How to set the biaxial strain in the (001) plane so that PbZrO3 (Amm2) reaches a chosen volume per atom

The question is at which biaxial strain in the (001) plane the volume per atom of PbZrO3 (Amm2) reaches 14.86 Å³, within 0.02 Å³. I answered it with PBE calculations in VASP. You can't pick an arbitrary value here. Runs are possible only at -3, -2, -1 and 0 %.

I started at 0 %, which gives 15.01 Å³.

At this point the result is too high. The physics helps here: stretching a crystal usually gives it more volume. So -1 % is the sensible next step, and it returns 14.85 Å³.

The result is within the tolerance around the target, which ends the search after two runs.